**Crystals with the wurtzite structure: a search on band gap**

There are 8 crystals with the wurtzite structure to choose from. We want one whose band gap is 5.258 eV, to within 0.100 eV. The band gap is calculated for each candidate in turn, with Elk 10.4.9 at the PW91 level. We did not relax the structures again here. They had already been relaxed with PBE. We list the mean atomic mass of each candidate, which is already known.

| candidate | mean atomic mass (u) |
|---|---|
| HgS | 116 |
| TaAs | 128 |
| InSb | 118 |
| MgS | 28 |
| BN | 12 |
| ZnS | 49 |
| GaN | 42 |
| CdS | 72 |

The choice is guided by earlier results for crystals with the wurtzite structure. They show that a higher mean atomic mass mostly comes with a smaller band gap.

First up is ZnS, with a band gap of 2.043 eV. The result is below the target. The next candidate should have a lower mean atomic mass. We take BN, whose mean atomic mass is 12 u, and get 5.268 eV. This crystal meets the target of 5.258 eV within the tolerance. We stop here, after two runs.